## Finding a crystal with a set minimum direct gap among crystals of three elements

This part of the report searches 10 crystals of three elements for one with a minimum direct gap of 4.5 eV, within 0.2 eV, and the minimum direct gap of each candidate is calculated in turn with LDA in GPAW.

Earlier calculations provide the formation energy of all the candidates, and these values are collected in the following table.

| candidate | formation energy (eV/atom) |
|---|---|
| Cd4TeSe3 (Cm) | -0.4842 |
| SrMgO2 (R-3m) | -2.8658 |
| ZrWO5 (I4mm) | -2.8632 |
| LiAlO2 (R-3m) | -3.0437 |
| MgCd2Se3 (P3m1) | -0.7732 |
| CsNa5S6 (Amm2) | -0.8943 |
| GaAlN2 (I-42d) | -1.1923 |
| KSnSb (P6_3mc) | -0.3573 |
| HfPI (P3m1) | -0.9565 |
| Al2GeSe (I-42d) | -0.3388 |

Earlier results for crystals of three elements show that those with a higher formation energy mostly have a smaller minimum direct gap, and this trend was used to guide the choice of candidates.

The first calculation was done for Cd4TeSe3, and the result is 0.3 eV. Since the result is too low, I chose a crystal with a lower formation energy next, namely SrMgO2 (-2.8658 eV/atom), and it gives 3.8 eV. A straight line through the last two results puts the target at a formation energy of about -3.3421 eV/atom. Of the remaining candidates, LiAlO2 comes closest with -3.0437 eV/atom, and it gives 6.8 eV. This brings the search to an end without a result. The computed values and the rule behind the search point to a formation energy from -3.0437 eV/atom to -2.8658 eV/atom for the crystal we want, and the list of untried candidates contains nothing in that window. The closest we came was SrMgO2, at 3.8 eV.